**Screening of crystals that contain hafnium for a chosen transverse speed of sound**

This section looks among 12 crystals that contain hafnium for one whose transverse speed of sound lies within 0.08 km/s of 3.17 km/s. Each candidate was calculated in turn with PET-MAD-S 1.6 in UPET.

The table below lists the volume per atom of each candidate, taken from earlier calculations.

```
candidate   structure  volume per atom (Å³)
ZrHf4CN4          R3m                 11.92
HfNbO4             Pc                 11.21
Hf6Al2CN         C2/m                 16.91
HfWC2          P4/mmm                 11.15
Zr2HfW3N6          P3                 11.68
HfAuGe         I4/mmm                 18.04
HfTi2C3        I4/mmm                 11.04
HfMoSi           P3m1                 17.73
ZrHfPdSi           Pm                 18.24
Hf4TaNb2C7         Cm                 11.83
ZrHfSiN           R3m                 15.30
HfTiTe4            Pc                 27.69
```

The choice was guided by earlier results for crystals that contain hafnium, in which a larger volume per atom mostly came with a lower transverse speed of sound. A first calculation for Hf4TaNb2C7 gave 3.84 km/s. As the result was above the target, the next candidate needed a larger volume per atom. ZrHfSiN, with 15.30 Å³, gave 3.19 km/s. This crystal is the one that was sought, and the search ended after two runs.